At which strain along [010] under uniaxial stress does the band gap of Ga2O3 (C2/m) reach 2.172 eV, within 0.006 eV? We answer this with PBE calculations in SIESTA. Structure relaxation was done earlier, with PBEsol. Only the settings 0, +1, +2 and +3 % are available for runs.

A first run at 0 % yields 2.202 eV.

+1 % is tried next and gives 2.171 eV. It was the only direction left, because the first run used an extreme setting and its value was too high.

This meets the target of 2.172 eV within tolerance, and the search ends after two runs in total.